## Screening crystals of space group P-3m1 that contain oxygen by minimum direct gap

Among 11 crystals of space group P-3m1 that contain oxygen, we seek one whose minimum direct gap is 8.24 eV, to within 0.10 eV. Runs in GPAW 26.7.0 with PBE0@PBE give the minimum direct gap candidate by candidate. All structures were relaxed with PBEsol before these calculations. The mean atomic mass of each candidate, known beforehand, appears below.

| candidate | mean atomic mass (u) |
|---|---|
| Lu2SO2 | 83 |
| LaIn2SbO6 | 59 |
| La2SO2 | 68 |
| LaIn2BiO6 | 67 |
| LaYO3 | 55 |
| Mg2ZnO3 | 27 |
| Sr3Hf2SnO9 | 59 |
| Ba3SrNb2O9 | 55 |
| K3NaS2O8 | 24 |
| SrNb2Pb3O9 | 69 |
| Y2O3 | 45 |

Earlier results for crystals of space group P-3m1 that contain oxygen show a trend: as the mean atomic mass grows, the minimum direct gap mostly falls. This trend steers the choice of the next candidate. The candidate La2SO2 goes first and gives 5.57 eV. That is too low, so the next candidate has a lower mean atomic mass: Mg2ZnO3, at 27 u. It gives 4.91 eV. The rule of thumb fails for Mg2ZnO3, whose result lies further from the target. Other factors than the mean atomic mass matter too. Since the value is too low, we choose K3NaS2O8, whose mean atomic mass is lower at 24 u. Its result is 8.31 eV. The value falls within the tolerance, which makes this the crystal the search looks for.